The search described here concerns the biaxial strain in the (001) plane at which the mean nearest-neighbour distance of TaAs (I4_1md) attains 2.6031 Å, allowing a deviation of 0.0010 Å. It relies on calculations with PBE, run in VASP. Only the settings -2.25, -1.5, -0.75 and 0 % are accessible to calculation.

The starting point is −1.5 %, which gives 2.6129 Å.

It is known that stretching a crystal usually moves its atoms apart. As the value at this stage is too high, the search proceeds to −2.25 %, which gives 2.6028 Å.

This value lies within the tolerance, and the search concludes.